MgGeO2 (Amm2): finding the pressure that gives a chosen band gap

Which pressure brings the band gap of MgGeO2 (Amm2) to 2.08 eV, within 0.02 eV? Calculations with GLLB-SC, carried out in GPAW 26.7.0, settle this. A separate relaxation with PBEsol supplied the crystal structures. Runs are possible at 0, 5, 10 and 15 GPa and at no other setting.

We begin at 10 GPa. The result is 1.95 eV. The value falls short of the target. To learn the direction, we try 15 GPa, which gives 1.85 eV. A linear estimate from the last two runs puts the target near 3.5 GPa. We run at 5 GPa, the closest available setting, and obtain 2.07 eV. This lies within the tolerance. The search ends here.